The aim is the biaxial strain in the (001) plane giving MnCuAs (P4/nmm) a strain normal to the plane of -2.357 %, within 0.300 %, found by MACE-MPA-0 calculations in MACE. The runs are restricted to -3, -1.5, +1.5 and +3 %.

The first run, at -3 %, gives 2.664 %. The result is too high, and because a crystal that is stretched in a plane usually gets thinner across it, the correction points toward +1.5 %. The run there gives -1.330 %. A straight line through the last two runs reaches the target at about +2.7 %, and the nearest available setting, +3 %, gives -2.490 %. This is within the tolerance of the target, and the search ends.